**Finding the pressure that gives AlB2As3 (P-6m2) the wanted lattice parameter a**

The aim here is to find the pressure at which AlB2As3 (P-6m2) has a lattice parameter a of 3.366 Å, within 0.001 Å. The calculations use PBE+D3(BJ) in GPAW 26.7.0. The available runs cover 0, 0.5, 1 and 2 GPa, and nothing in between or beyond.

The search begins at 0 GPa, with a result of 3.386 Å.

The value so far is too high. Since pressure usually shortens the lattice parameters, the next setting to try is 1 GPa, which gives 3.376 Å.

From the last two runs, a linear estimate gives roughly 2.00 GPa. The next run is at 2 GPa, the nearest available, and gives 3.366 Å.

That counts as a match for the target, and the search ends here after three runs.